Aim: find the share of Sc replaced by Ti at which ScN (rock salt) has a mean nearest-neighbour distance of 2.125 Å, within 0.006 Å. Method: SevenNet-0, run in SevenNet. The available settings are 0, 25, 50, 75 and 100 %, and no others.

At 50 %, the first calculation gives 2.184 Å.

The value is above the target. With only one run the direction is unclear, so 75 % is tried next, giving 2.155 Å.

Right direction, too short a step. At 100 %, further on, the value is 2.127 Å.

This lies close enough to the target of 2.125 Å, and the search stops after three runs.